Tuning the pressure of Zr (diamond) through the volume per atom

Using VASP at the LDA level, I search for the volume per atom that brings the pressure of Zr (diamond) to −0.2 GPa, with a tolerance of 0.7 GPa. I could only run calculations at 21.963, 24.409, 26.626, 28.847 and 29.956 Å³, so the answer is restricted to these settings.

At 24.409 Å³, the first calculation yields 6.8 GPa.

At this point my result was too high. It is known that a smaller volume means a higher pressure, so the next setting I chose was 26.626 Å³, and it yielded 1.9 GPa.

Moving on in the same direction to 28.847 Å³, since the last step fell short, I find −1.4 GPa.

I end this search without a suitable setting. The target of −0.2 GPa falls between the results of the neighbouring settings 26.626 Å³ and 28.847 Å³, and both lie outside the tolerance. The better of them is 28.847 Å³, giving −1.4 GPa. A straight-line estimate between them puts the target near 28.0 Å³.